### Finding the biaxial strain in the (001) plane that gives MnNi3 (Cu3Au type) a chosen mean nearest-neighbour distance

We want to find the biaxial strain in the (001) plane at which MnNi3 (Cu3Au type) has a mean nearest-neighbour distance of 2.5033 Å, give or take 0.0030 Å. To do so, we run calculations with PBE in Quantum ESPRESSO. The calculations can only be carried out at a fixed set of settings, namely -2.25, -1.5, -0.75 and 0 %.

A first calculation at 0 % yields 2.5215 Å.

With the current result too high, physics offers a clear hint: stretching a crystal usually moves its atoms apart. Following that hint, the search moves to -1.5 %, which gives 2.4838 Å.

A linear estimate from the last two runs puts the target near -0.72 %. The nearest setting we can use is -0.75 %, and it yields 2.5027 Å.

With this, the target of 2.5033 Å is met within the tolerance, and no further runs are needed.